Aim: find which of 13 crystals of three elements has a formation energy of −0.319 eV/atom, within 0.050 eV/atom. The formation energy is calculated with r2SCAN in VASP, one candidate at a time.

Earlier calculations give the mean nearest-neighbour distance of each candidate. The table lists them.

| candidate | mean nearest-neighbour distance (Å) |
|---|---|
| TiNbN2 (P4/mmm) | 2.16 |
| B3P2N (Imm2) | 1.72 |
| ZnSnO2 (Pmmn) | 2.14 |
| TiTaC (P-3m1) | 2.16 |
| WMoN2 (Pmma) | 2.17 |
| Mo5SiB2 (I4/mcm) | 2.29 |
| LaNi3B2 (P6/mmm) | 2.27 |
| GaInSb2 (R3m) | 2.71 |
| NaAu4Sb2 (R-3m) | 2.82 |
| Al5As4P (Cm) | 2.42 |
| Al5P4N (Imm2) | 2.18 |
| RbMgF3 (cubic perovskite) | 2.19 |
| NbW3Si8 (Cmmm) | 2.62 |

Earlier results for crystals of three elements show a trend. Those with a larger mean nearest-neighbour distance mostly have a higher formation energy. This guides the choice of candidates.

Mo5SiB2 is calculated first. The formation energy is −0.420 eV/atom.

The result is too low. Next is a crystal with a larger mean nearest-neighbour distance: Al5As4P, with 2.42 Å. It gives −0.652 eV/atom.

Al5As4P moved the value away from the target, against the rule of thumb. The mean nearest-neighbour distance alone does not decide the result. The search continues. Since that is too low, GaInSb2 is run next for its larger mean nearest-neighbour distance (2.71 Å). It gives −0.212 eV/atom.

A linear estimate places the target near a mean nearest-neighbour distance of 2.64 Å. The next candidate is NbW3Si8 (2.62 Å), the closest of those remaining, with a result of −0.338 eV/atom.

This crystal is the one sought. The search ends.